At what pressure does the lattice parameter c of In2CuSnO6 (P-6m2) come to 11.374 Å? A result within 0.020 Å is accepted, and each run is made with PBEsol in VASP. The settings at which a calculation may be performed are restricted to 0, 5, 10 and 20 GPa.

A starting value of 11.550 Å is obtained at 0 GPa. The next setting is fixed by the observation that pressure usually shortens the lattice parameters. As the present value is too high, the run is made at 10 GPa. It gives 11.320 Å. As the target lies between the outcomes at 0 GPa and 10 GPa, the next run is placed at 5 GPa. This yields 11.430 Å. No setting meets the tolerance. The neighbouring settings 5 GPa and 10 GPa give results on either side of 11.374 Å, and the nearer of them, from 10 GPa, is 11.320 Å. Linear interpolation between the two places the target at about 7.5 GPa.